## NbVSe4 (P-6m2): finding the biaxial strain in the (0001) plane that gives a chosen density

I looked for the biaxial strain in the (0001) plane at which NbVSe4 (P-6m2) has a density of 6.14 g/cm³, allowing 0.02 g/cm³ either way, and used PBE+D3(BJ) in GPAW for every run. Runs can be done at -1.6, -0.8, 0, +0.8 and +1.6 % and at no other setting.

I started at 0 %, which gave 6.29 g/cm³.

At this point the result was too high. It is known that stretching a crystal usually lowers its density, and that told me which side to search on. The next setting was +1.6 %, with a result of 6.14 g/cm³.

Since this lies within the tolerance, no further runs were needed. The search took two runs in total.